In this exercise we ask at which pressure the Fermi velocity of FeNi (P4/mmm) reaches 5.47 ×10⁵ m/s, within 0.01 ×10⁵ m/s. We answer it with r2SCAN calculations in VASP 6.6.1. Keep in mind that the geometries come from an earlier relaxation with PBEsol. For this exercise, a calculation can be done at 0, 1.5, 3 and 6 GPa, but not in between or beyond these values.

Our first try is at 1.5 GPa, and it comes out at 5.51 ×10⁵ m/s. That is too high. From one run we cannot tell which way to go, so we try 0 GPa next. It gives 5.47 ×10⁵ m/s. We are within the tolerance now, and the search stops.